Selecting a crystal with a set lattice thermal conductivity at 300 K from crystals of space group I-4m2 that contain selenium

Task: find which of 13 crystals of space group I-4m2 that contain selenium has a lattice thermal conductivity at 300 K of 6.9 W/(m K), within 0.3 W/(m K). The lattice thermal conductivity at 300 K is calculated for one candidate at a time with PBEsol in VASP 6.6.1. The transverse speed of sound of every candidate is known from earlier calculations and is listed below.

| candidate | transverse speed of sound (km/s) |
|---|---|
| Zn2CdSeS2 | 2.281 |
| MgZn2Se2S | 2.330 |
| Cd3Te2Se | 1.574 |
| Zn3SeS2 | 2.632 |
| Mg2Zn3SeS4 | 2.535 |
| Cd3SeS2 | 1.802 |
| Mg2Zn2CdSe5 | 2.043 |
| MgZn2Se3 | 2.220 |
| Mg3SeS2 | 2.602 |
| ZnCd2Se3 | 1.822 |
| MgZn2Te2Se | 1.957 |
| MgZn2SeS2 | 2.597 |
| Cd2HgSeS2 | 1.640 |

Among crystals of space group I-4m2 that contain selenium, earlier results show that a higher transverse speed of sound mostly goes with a higher lattice thermal conductivity at 300 K. This guides the choice of candidates.

Run 1: Cd2HgSeS2, giving 2.0 W/(m K).

Too low. A candidate with a higher transverse speed of sound is next, Mg2Zn2CdSe5 (2.043 km/s), which gives 6.6 W/(m K).

This crystal is the match, found after two runs.